In this section I try to find which of 9 crystals that contain lead has a band gap of 0.72 eV to within 0.09 eV, calculating the band gap of one candidate after another with HSE06 in VASP. These calculations start from crystal structures which had been relaxed with PBE+D3(BJ) beforehand.

For each candidate, the mean atomic mass is already known, as shown in the table below.

```
candidate  structure  mean atomic mass (u)
SiPbN2          P3m1                 65.82
ZrPbN2          P3m1                 81.61
MnPbI4          R-3m                128.29
SiPbP2          P3m1                 74.31
ZnPbTeSe         R3m                119.79
Al2GePbO6      P-3m1                 42.98
HgPbI4          R-3m                152.56
BePbN2         P-6m2                 61.06
ZnPbI4          R-3m                130.03
```

The choice of candidates was guided by earlier results for crystals that contain lead, which show that those with a higher mean atomic mass mostly have a larger band gap as well.

The first calculation was done for ZrPbN2, and the result is 1.60 eV.

Since the result is too high, I chose a crystal with a lower mean atomic mass next, namely Al2GePbO6 (42.98 u), and it gives 0.00 eV.

Drawing a straight line through the last two results, the target would be reached at a mean atomic mass of about 60.36 u, so the nearest remaining candidate, BePbN2 (61.06 u), was calculated next and gives 0.00 eV.

Since the result is too low, I chose a crystal with a higher mean atomic mass next, namely SiPbP2 (74.31 u), and it gives 0.73 eV.

This is close enough to the target of 0.72 eV, so this crystal is the one that was sought, found after four runs.